YTaO4 (P2_1): adjusting biaxial strain in the (010) plane to reach a chosen minimum direct gap

Task for YTaO4 (P2_1): tune the biaxial strain in the (010) plane until the minimum direct gap hits 5.241 eV, within 0.006 eV. All runs use HSE06@PBE in GPAW. We take structures that were relaxed beforehand with PBE, not with the method of these calculations. The setup allows runs at -1, -0.5, 0, +0.5 and +1 % and at no other settings.

Starting point 0 %. Result: 5.224 eV. The result lies below the target. To find out which way to go, we run at -0.5 % and get 5.205 eV. The linear estimate from the last two runs points to +0.45 %. We run at +0.5 %, the closest setting we have, and get 5.252 eV. The search ends here without a setting that fits. Results for 0 % and +0.5 % lie on either side of 5.241 eV, and neither is close enough. Of the two, +0.5 % is closest, giving 5.252 eV. Interpolating linearly between them gives about +0.30 %.